Finding the biaxial strain in the (010) plane for a set in-plane stress in NaNO2 (Imm2)

At which biaxial strain in the (010) plane does the in-plane stress of NaNO2 (Imm2) come to 0.303 GPa, within 0.060 GPa? Calculations with r2SCAN in GPAW answer this. Runs are possible at -1, -0.5, +0.5 and +1 % only.

Starting at -1 %, the calculation gives -0.607 GPa. The value so far is too low. Since more stretching needs more tensile stress, the search moves to +0.5 %, which gives 0.274 GPa. With this result inside the tolerance, the search concludes after two runs.